A target band gap among crystals that contain gallium

We search among 12 crystals that contain gallium for one with a band gap of 3.095 eV within 0.100 eV, computing one candidate at a time with AM05 in Quantum ESPRESSO 7.5. The structures come from a prior relaxation with PBE. The mean atomic mass is already known for every candidate. The table lists it:

| candidate | structure | mean atomic mass (u) |
|---|---|---|
| ScAlGaInO6 | Cm | 35.2 |
| Sc2GaInN4 | Pmm2 | 41.3 |
| YGaH2O4 | Pm | 28.1 |
| AlGaIn2Sb4 | R3m | 101.7 |
| Al4GaP5 | R3m | 33.3 |
| GaCuSn2O6 | R3 | 46.7 |
| GaB2Sb2As | P3m1 | 68.3 |
| GaInSb2 | R3m | 107.0 |
| GaAl3N4 | P3m1 | 25.8 |
| GaInAsP | Pmc2_1 | 72.6 |
| Al2GaInO6 | Cm | 33.5 |
| Y2GaInN4 | I-4m2 | 52.3 |

Among crystals that contain gallium, a higher mean atomic mass has mostly gone together with a smaller band gap in earlier results, and the search makes use of this.

We start with Sc2GaInN4. The calculation gives 1.521 eV. The result lies below the target. We move to a lower mean atomic mass and choose GaAl3N4 (25.8 u), which yields 3.134 eV. The result lies within the tolerance. We take this crystal as the answer and end the search.